# Minimum direct gap of Sr2HfTiO6 (Pmm2) as a function of biaxial strain in the (001) plane

This section describes a search for the biaxial strain in the (001) plane that brings the minimum direct gap of Sr2HfTiO6 (Pmm2) to 2.70 eV, within 0.05 eV. All runs use SCAN in VASP 6.6.1. Prior to these calculations, all structures were relaxed with r2SCAN. The set of admissible settings is restricted to -3, -1.5, 0, +1.5 and +3 %.

A first calculation is carried out at +1.5 %. It gives 2.89 eV. Being above the target, this result calls for a second run to show the direction of change. At +3 %, the value is 2.72 eV. The target is met at +3 %, where the value is 2.72 eV. This concludes the search after two runs.